# TiCoSb (half-Heusler): adjusting strain along [110] under uniaxial stress to reach a given electronic permittivity

At what strain along [110] under uniaxial stress does the electronic permittivity of TiCoSb (half-Heusler) reach 18.371, within 0.009? We answer this with r2SCAN calculations in the unnamed code. We can carry out calculations at -2.4, -1.2, 0, +1.2 and +2.4 %, and at no other settings.

We started at +2.4 %, which gives 18.620.

Starting from an extreme setting gave a value above the target. That leaves only the settings on one side, and 0 % comes next, at 18.441.

From the last two runs, a linear estimate gives roughly −0.9 %. The run at −1.2 %, the closest available, yields 18.389.

The result moved towards the target without reaching it. Going further, to −2.4 %, gives 18.367.

Close enough to 18.371, so the search is complete.

Interpolated between the runs, −2.18 % would give 18.371 exactly.

The table below summarises each run in turn, in the order carried out.

```json
[
  {"strain (%)": 2.4, "electronic relative permittivity": 18.620},
  {"strain (%)": 0, "electronic relative permittivity": 18.441},
  {"strain (%)": -1.2, "electronic relative permittivity": 18.389},
  {"strain (%)": -2.4, "electronic relative permittivity": 18.367}
]
```